Finding the biaxial strain in the (0001) plane at which the density of Si3Ge3N8 (R-3m) is 5.207 g/cm³, within 0.007 g/cm³, took several PBE calculations in GPAW 26.7.0, which I describe below. Bear in mind that the calculations can be set up at 0, +0.5, +1 and +1.5 % and at no other settings.

To begin with I tried 0 %, which gave 5.247 g/cm³.

Since the value was too high and stretching a crystal usually lowers its density, the sensible next step was +0.5 %. It gave 5.202 g/cm³.

Since this lies within the tolerance, the search was complete after two runs.

An interpolation between the runs puts exactly 5.207 g/cm³ at around +0.444 %.